**Finding the biaxial strain in the (110) plane at which ZrCo2Si2 (I4/mmm) reaches a target volume per atom**

Which biaxial strain in the (110) plane gives ZrCo2Si2 (I4/mmm) a volume per atom of 13.346 Å³? We accept results within 0.030 Å³. The calculations use the unnamed code with PBE. The choice is limited to -3, -2, -1 and 0 %. A run at a setting in between is not possible.

Our first calculation is at 0 %. It yields 13.544 Å³.

From physics we know that stretching a crystal usually gives it more volume. The current value is too high, so we move to -2 %. The result is 13.178 Å³.

By a straight line through the last two runs, the target lies near -1.1 %. The nearest setting is -1 %. It yields 13.356 Å³.

The value matches 13.346 Å³ within the tolerance, and no further run is needed.